This search looks for the biaxial strain in the (0001) plane that gives Si3Ge5 (P3m1) a mean nearest-neighbour distance of 2.4221 Å, to within 0.0020 Å. Each run is an r2SCAN calculation in VASP 6.6.1. Calculations are available only at -1.2, 0, +1.2 and +2.4 %.

At 0 %, the first result is 2.4008 Å. The last result was too low. In general, stretching a crystal usually moves its atoms apart. This led to +1.2 % as the next setting, with a result of 2.4126 Å. A straight line through the last two runs reaches the target at about +2.2 %. The nearest available setting is +2.4 %. It gives 2.4212 Å. This is within the tolerance, and the search ended.